## Search over share of N replaced by P for a target band gap of Li3N (P6/mmm)

To find out which share of N replaced by P brought the band gap of Li3N (P6/mmm) to 0.976 eV (within 0.010 eV), I did a series of calculations in Quantum ESPRESSO with LDA. The structures were not relaxed in these runs, as that had already been done with PBEsol. The calculations could only be run at 0, 33.3, 66.7 and 100 %.

The starting point was 66.7 %, and the run there gave 0.943 eV. This was too low. With only one result I could not tell which way to move, so the second run was at 100 %, giving 0.861 eV. That moved away from the target, so I went to the other side, to 0 %, which gave 1.128 eV.

The results at 0 % and 66.7 % bracketed the target, so I ran 33.3 % next, between them, and got 0.971 eV. That was within the tolerance of the target, so the search stopped there. An interpolation between the calculated points gave about 32.2 % for exactly 0.976 eV.

The table below lists every run from above, in the order it was made.

```
share replaced (%)  band gap (eV)
66.7                        0.943
100                         0.861
0                           1.128
33.3                        0.971
```